# Searching crystals of two elements for a chosen minimum optical phonon frequency

There are 13 crystals of two elements to choose from. We want one whose minimum optical phonon frequency is 162.65 cm⁻¹, to within 7.00 cm⁻¹. The minimum optical phonon frequency is calculated for each candidate in turn, with VASP 6.6.1 at the TPSS level. Earlier calculations cover the volume per atom of each candidate. The values are collected in this table.

| candidate | structure | volume per atom (Å³) |
|---|---|---|
| AlAs | wurtzite | 23.2 |
| AgMo3 | Cu3Au type | 15.7 |
| CdSe | wurtzite | 29.8 |
| Hg2Sn | antifluorite | 28.5 |
| Mg2Sn | antifluorite | 26.0 |
| LaBi3 | Cu3Au type | 31.1 |
| LaSn3 | Cu3Au type | 27.2 |
| AlSb | wurtzite | 29.9 |
| SiSn | R-3m | 27.6 |
| CdTe | wurtzite | 36.1 |
| TiO2 | P4_2/mnm | 10.6 |
| Mg2Ge | antifluorite | 21.7 |
| Al2Ru | I4/mmm | 13.8 |

In earlier results for crystals of two elements, candidates whose volume per atom is larger mostly have a minimum optical phonon frequency that is lower. We rely on this when choosing. We start with CdSe. The result is 35.04 cm⁻¹. Below target. The next choice is AgMo3, with a smaller volume per atom of 15.7 Å³. Its result is 165.42 cm⁻¹. This crystal meets the target of 162.65 cm⁻¹ within the tolerance. We stop here, after two runs.